Exercise: finding a target surface energy among films with (10-10) faces

Which of 8 films with (10-10) faces has a surface energy of 1.00 J/m², to within 0.09 J/m²? The surface energy is calculated for one candidate at a time, with PBEsol in GPAW 26.7.0. Earlier calculations give the mean nearest-neighbour distance of each candidate, as listed in the table below.

| candidate | crystal structure | film | mean nearest-neighbour distance (Å) |
|---|---|---|---|
| Fe2Si(10-10) | P-3m1 | 10.1 Å | 2.342 |
| NbC(10-10) | NiAs type | 8.0 Å | 2.166 |
| Al(10-10) | hcp | 19.7 Å | 2.815 |
| CrFeTe2(10-10) | P-3m1 | 6.9 Å | 2.578 |
| ZrSiC2(10-10) | P6_3mc | 8.5 Å | 1.922 |
| GeSn(10-10) | NiAs type | 6.7 Å | 2.849 |
| Ti2CO(10-10) | R-3m | 4.3 Å | 1.982 |
| NaLi6Sc(10-10) | R-3m | 4.3 Å | 2.912 |

To guide the choice, we rely on earlier results for films with (10-10) faces: where the mean nearest-neighbour distance is larger, the surface energy is mostly lower.

The first candidate is Ti2CO(10-10), whose surface energy comes out at 3.17 J/m².

To bring the value down, we pick a crystal with a larger mean nearest-neighbour distance: Al(10-10), at 2.815 Å. This gives 0.95 J/m².

That matches the target of 1.00 J/m² within the tolerance, and the search is complete after two runs.